Which of the crystals of four elements reaches the target band gap

Using r2SCAN in the unnamed code, we calculate the band gap of 12 crystals of four elements one by one until one reaches 3.88 eV within 0.20 eV.

Each candidate already has a calculated formation energy, shown in the table.

```
candidate   structure  formation energy (eV/atom)
ScVB2O6           R-3                       −2.95
Li2TaNbO6          R3                       −2.87
In6Sb3PN2          Cm                        0.11
BaHfAl2O6         R32                       −3.14
HfSi3Ge2N8         Cc                       −0.92
K2TaNbO6           Cm                       −2.85
Ca2Hf2S3O3       Fmm2                       −2.78
ZrHfIn2N4        Imma                       −0.85
Ca2Ti2S5O        Fmm2                       −1.99
Ag2BiSbO4          C2                       −0.86
Cs2BiSbO4          C2                       −1.55
Sr2TiSnO6        I4/m                       −2.96
```

The choice follows a trend in earlier results for crystals of four elements: a higher formation energy usually comes with a smaller band gap.

The search starts with ZrHfIn2N4 and yields 0.00 eV.

The result falls short of the target. We therefore pick BaHfAl2O6, whose formation energy is lower at −3.14 eV/atom, and obtain 3.79 eV.

BaHfAl2O6 meets the target with 3.79 eV, after two runs.